The thickness of a hydrogen-capped film with (110) faces that gives SiGe (zinc blende) a chosen minimum direct gap

For SiGe (zinc blende), the minimum direct gap depends on thickness of a hydrogen-capped film with (110) faces. The aim is a value of 2.1 eV, within 0.1 eV. The calculations are done with LDA in GPAW. The settings at which a calculation may be performed are restricted to 3.9, 5.9, 7.8 and 9.8 Å.

The first run is at 7.8 Å. It gives 1.1 eV.

This is too low. One run does not show which way to go. So the second run is at 9.8 Å. It gives 1.0 eV.

The value moved away from the target. The direction must change. A run at 5.9 Å gives 1.4 eV.

The last change helped but fell short. Continue in the same direction to 3.9 Å. There the value is 2.1 eV.

The value is close enough to the target. No further runs are needed.

The next table gathers the runs. Each row is one run, in the order it was made.

| thickness (Å) | minimum direct gap (eV) |
|---|---|
| 7.8 | 1.1 |
| 9.8 | 1.0 |
| 5.9 | 1.4 |
| 3.9 | 2.1 |